At which pressure does the lattice parameter a of Al2GaN3 (P4/nmm) reach 2.867 Å, within 0.003 Å? PET-OMAD-S calculations in UPET answer this. Only the settings 0, 5, 10 and 20 GPa can be computed.

The search starts at 0 GPa, which gives 2.903 Å.

The current value is too high, and pressure usually shortens the lattice parameters. This points to 10 GPa as the next setting. It gives 2.868 Å. The result lies close enough to 2.867 Å, within the tolerance, and the search is complete.